**The biaxial strain in the (001) plane at which Ni5Pd3 (Pm) reaches a target volume per atom**

Runs with MEAM in LAMMPS 22 Jul 2025 are used to determine the biaxial strain in the (001) plane at which Ni5Pd3 (Pm) has a volume per atom of 12.274 Å³, within 0.040 Å³. Calculations are available only at -2.4, -1.2, 0, +1.2 and +2.4 %.

Starting at 0 %, the result is 12.651 Å³. At this stage the result is too high. It is known that stretching a crystal usually gives it more volume, so the search moved to -2.4 %, which gave 12.262 Å³.

This meets the target within the tolerance, so the search is complete after two runs. By interpolation, a value of exactly 12.274 Å³ corresponds to about -2.33 %.